We want a crystal with an effective electron mass of 0.289 mₑ, give or take 0.050 mₑ, from a set of 13 crystals of four elements. Each candidate gets its own PBEsol calculation in VASP. From earlier calculations, we already know the minimum direct gap of every candidate. The table lists them.

```
candidate    structure  minimum direct gap (eV)
Sn3TeSe3S2          R3                    0.560
Zr2SnPb3O9        P4mm                    2.558
ScAu2BiO4        P-3m1                    1.737
KScZr2O6          Amm2                    3.753
LaYSc2O6            Cm                    3.441
VInCd2O6          C2/m                    1.215
Li2TaVS6            R3                    0.455
Zn2Cd4Se5S        P3m1                    0.598
GaIn4BP6            Cm                    0.415
Mg6TeSO12          R-3                    2.977
Na2Sb2TeSe3         Pm                    0.963
NaPdPSe4        I4/mcm                    1.154
YSc2In3N6           C2                    1.661
```

Earlier results for crystals of four elements show that those with a larger minimum direct gap mostly have a larger effective electron mass. We use this to choose the next candidate. The first candidate is Zr2SnPb3O9. Its effective electron mass comes out at 0.342 mₑ. That is too high, so next is a crystal with a smaller minimum direct gap. This is ScAu2BiO4, at 1.737 eV, and it gives 0.487 mₑ. Against the rule of thumb, ScAu2BiO4 ends up further from the target. The minimum direct gap is not the only thing that matters here. Since the result is too high, we turn to VInCd2O6, which has a smaller minimum direct gap (1.215 eV). It gives 1.046 mₑ. The rule of thumb fails for VInCd2O6, whose result moved away from the target. The minimum direct gap is clearly not the whole story. Since the result is too high, we turn to GaIn4BP6, which has a smaller minimum direct gap (0.415 eV). It gives 0.136 mₑ. Drawing a straight line through the last two results, the target should lie near a minimum direct gap of 0.550 eV. The closest remaining candidate is Sn3TeSe3S2 (0.560 eV), which gave 0.279 mₑ. This is the one. No further candidates are needed.